### Which of the films that contain gallium reaches a wanted surface energy

I look among 9 films that contain gallium for one with a surface energy of 0.70 J/m² within 0.02 J/m², calculating each candidate in turn with PET-OMat-S+D3(BJ) in UPET 0.3.1. The mean nearest-neighbour distance of each candidate is known from earlier calculations and is listed below.

```json
[
  {"candidate": "GaInSbAs(11-20)", "crystal structure": "R3m", "film": "6.5 Å", "mean nearest-neighbour distance (Å)": 2.5583},
  {"candidate": "Y2AlGaN4(010)", "crystal structure": "Cm", "film": "3.5 Å", "mean nearest-neighbour distance (Å)": 1.9144},
  {"candidate": "AlGa4As5(100)", "crystal structure": "I-4", "film": "9.0 Å", "mean nearest-neighbour distance (Å)": 2.5040},
  {"candidate": "GaInBiAs(11-20)", "crystal structure": "R3m", "film": "4.5 Å", "mean nearest-neighbour distance (Å)": 2.5698},
  {"candidate": "Al4GaSb4As(010)", "crystal structure": "Cm", "film": "8.7 Å", "mean nearest-neighbour distance (Å)": 2.5787},
  {"candidate": "AlGaS3(001)", "crystal structure": "C2/m", "film": "13.8 Å", "mean nearest-neighbour distance (Å)": 2.2671},
  {"candidate": "GaInAs2(11-20)", "crystal structure": "P3m1", "film": "4.1 Å", "mean nearest-neighbour distance (Å)": 2.4768},
  {"candidate": "GaBiO3(001)", "crystal structure": "Pcca", "film": "9.9 Å", "mean nearest-neighbour distance (Å)": 1.9102},
  {"candidate": "GaAs(110)", "crystal structure": "zinc blende", "film": "22.4 Å", "mean nearest-neighbour distance (Å)": 2.4557}
]
```

My choice was guided by earlier results for films that contain gallium. In these, a larger mean nearest-neighbour distance mostly comes with a lower surface energy.

I start with GaInAs2(11-20), whose surface energy comes out at 0.56 J/m².

Too low, so next comes AlGaS3(001) with a smaller mean nearest-neighbour distance of 2.2671 Å, giving 0.87 J/m².

From a straight line through the last two points, the target should lie at a mean nearest-neighbour distance of about 2.3821 Å. Among the remaining crystals, GaAs(110) at 2.4557 Å is closest. It gives 0.80 J/m².

The search ends here with no match. Judging by what I have computed and by the rule I followed, the mean nearest-neighbour distance should lie between 2.4557 Å and 2.4768 Å. Among the candidates I have not yet tried, none lies there. Of all the crystals I did compute, GaAs(110) came closest, with 0.80 J/m².